For Sr2TiSnO6 (Fm-3m), we look for the biaxial strain in the (001) plane that brings the volume per atom to 13.05 Å³, within 0.03 Å³. Each setting is calculated with rigid-ion Morse, using LAMMPS 22 Jul 2025. Only the following settings can be run: -2, -1, 0, +1 and +2 %.

Run 1 is at 0 %. It gives 12.73 Å³. So far the result is too low. From physics we know that stretching a crystal usually gives it more volume. Following that, the next run is at +1 %, which gives 12.89 Å³.

Drawing a straight line through the last two points puts the target near +2.0 %. We run at +2 %, the closest setting, and get 13.04 Å³. Since this lies within the tolerance, the setting is accepted and the search ends.